The question here is which of 8 films that contain tellurium has an ionisation energy of 4.793 eV, to within 0.060 eV. I calculated the ionisation energy of the candidates one after another with r2SCAN+D4, using VASP 6.6.1. I took the crystal structures from earlier relaxations performed with PBEsol. The band gap of every candidate is known from earlier calculations and is given in the following table.

```
candidate         crystal structure    film  band gap (eV)
CdTe(10-10)                wurtzite  15.9 Å           1.65
LiTeH(110)                   Pmc2_1   3.7 Å           3.67
Ag2Te(010)                   P2_1/c   4.4 Å           0.50
MgZnTe2(11-20)                  R3m   8.8 Å           2.67
SrTe(110)                 rock salt  18.7 Å           1.77
TeO2(101)                  P4_32_12   8.1 Å           2.66
HgTe(10-10)                wurtzite   4.0 Å           1.20
BiSb3Te4Se2(010)                 Cm   6.3 Å           0.26
```

For films that contain tellurium, previous results indicate that the ionisation energy is mostly higher when the band gap is larger. This guided my selection. The first candidate was TeO2(101), for which I obtained an ionisation energy of 6.276 eV. The value exceeds the target. I therefore chose a candidate with a smaller band gap, namely BiSb3Te4Se2(010) (0.26 eV), and obtained 4.831 eV. This crystal is therefore the one I was looking for.